**How the pressure sets the Fermi velocity of HgSnPb2 (Cm)**

Calculations with r2SCAN, run in the unnamed plane-wave code, are used to find the pressure that brings the Fermi velocity of HgSnPb2 (Cm) to 11.27 ×10⁵ m/s, allowing 0.05 ×10⁵ m/s either way. Any answer has to come from a short list, since runs are available at 0, 1.5, 3, 4.5 and 6 GPa and nowhere in between.

We begin at 0 GPa, which yields 10.25 ×10⁵ m/s. The search began at an extreme setting, and the result came out too low. That leaves settings on one side only. Trying 1.5 GPa next gives 10.60 ×10⁵ m/s. If the last two results are joined by a straight line, the target lies at about 4.4 GPa. The nearest setting available, 4.5 GPa, gives 11.07 ×10⁵ m/s. On a straight line through the last two points, the target falls at about 5.8 GPa. The closest setting we can use is 6 GPa, and it yields 11.24 ×10⁵ m/s. The result is within the tolerance, so the search finishes after four runs.